**Finding a crystal with the wanted Fermi velocity among crystals of space group R-3m**

To find which of 11 crystals of space group R-3m had a Fermi velocity of 6.90 ×10⁵ m/s (tolerance 0.20 ×10⁵ m/s), I calculated the Fermi velocity candidate by candidate using FLEUR with LDA. I used structures that had been relaxed beforehand with PBE.

The mean atomic mass of each candidate was already known and is listed below.

| candidate | mean atomic mass (u) |
|---|---|
| Cd2AsI | 106.66 |
| Cd2SbI | 118.37 |
| PdPt | 150.75 |
| InBi | 161.90 |
| CuPt | 129.31 |
| TiMoC2 | 41.96 |
| MnCuS2 | 45.65 |
| CoRh | 80.92 |
| HfNbC2 | 73.85 |
| TiAl | 37.42 |
| EuAgO2 | 72.96 |

For crystals of space group R-3m, a higher mean atomic mass had mostly gone with a higher Fermi velocity in earlier results. I chose candidates with that in mind.

The search began with TiAl, for which I got 2.81 ×10⁵ m/s. Since the value was too low, I went for Cd2AsI, with a higher mean atomic mass of 106.66 u. It came out at 5.82 ×10⁵ m/s. A linear estimate from the previous two results put the target at a mean atomic mass near 131.50 u. Next was CuPt, whose mean atomic mass of 129.31 u was the closest left, and it came out at 7.21 ×10⁵ m/s. From a linear estimate based on the last two results, the target corresponded to a mean atomic mass of roughly 124.26 u. The closest remaining candidate was Cd2SbI, at 118.37 u, which gave 6.84 ×10⁵ m/s. The result was within the tolerance, so the search among the crystals ended here after four runs.